Calculations with MACE-MPA-0 in MACE were used to find the pressure that brings the lattice parameter b of Ga2B3As2N3 (Cm) to 3.19 Å within 0.01 Å. Within this data set, the setting takes the values 0, 2, 4 and 6 GPa only.

At 2 GPa, the first calculation yields 3.17 Å. It is known that pressure usually shortens the lattice parameters. As the value so far is too low, the next run used 0 GPa and yielded 3.19 Å. With this result inside the tolerance, the search is complete. It required two runs.